Which of the crystals that contain scandium has the wanted maximum zone-centre phonon frequency without LO shift

Which of 11 crystals that contain scandium has a maximum zone-centre phonon frequency without LO shift of 855 cm⁻¹, within 30 cm⁻¹? We calculate the maximum zone-centre phonon frequency without LO shift one candidate at a time with HSE06 in the unnamed plane-wave code.

Earlier calculations provide the following values of bulk modulus for the candidates.

| candidate | structure | bulk modulus (GPa) |
|---|---|---|
| ScSiO | R-3m | 124.1 |
| ScZnAu6 | P4/mmm | 130.3 |
| ScWO4 | Cmmm | 227.3 |
| Sc2TaNbO8 | P2 | 189.7 |
| Sc3ZnO | Pm-3m | 107.1 |
| Ca2ScBiO6 | R-3 | 134.2 |
| Mg2Sc6O | Fm-3m | 65.0 |
| Sc4GaN5 | R-3m | 221.3 |
| ScHfSn | P4/nmm | 88.7 |
| MgScCu2 | Heusler | 78.5 |
| MgSc3O | Pm-3m | 90.9 |

We use a trend from earlier results for crystals that contain scandium: where the bulk modulus is higher, the maximum zone-centre phonon frequency without LO shift is mostly higher.

We start with MgSc3O, which gives 408 cm⁻¹. The value is below the target. We move to a higher bulk modulus and try Sc2TaNbO8 (189.7 GPa), which gives 839 cm⁻¹. That is the crystal we were after. The search ends.